**Screening of crystals that contain hydrogen for a target density of states near the Fermi level**

This record covers a search among 9 crystals that contain hydrogen for a density of states near the Fermi level of 0.049 states/eV per atom within 0.010 states/eV per atom. The density of states near the Fermi level of each candidate was calculated individually, using r2SCAN in GPAW. Previously calculated volumes per atom of the candidates are listed below.

```
candidate                  volume per atom (Å³)
TiH2 (rutile)                              8.14
InH2F (P4/mmm)                            15.06
ScH2 (fluorite)                            9.01
FeCu2H6 (Fm-3m)                            6.34
HgHF (P4/nmm)                             12.31
LuH2 (fluorite)                           10.36
CsCdH3 (cubic perovskite)                 15.85
ZnCuH2 (P4/mmm)                            8.59
V2H (C222)                                 9.80
```

Previous results for crystals that contain hydrogen had shown that a larger volume per atom was mostly accompanied by a lower density of states near the Fermi level, and the next pick was based on this.

A first calculation for LuH2 returned 0.180 states/eV per atom.

With the result too high, the search moved to a larger volume per atom: HgHF (12.31 Å³), which gave 0.155 states/eV per atom.

Since the value exceeded the target, InH2F was chosen for its larger volume per atom of 15.06 Å³. The result was 0.057 states/eV per atom.

This crystal fulfilled the target, 0.049 states/eV per atom, and the search ended after three runs.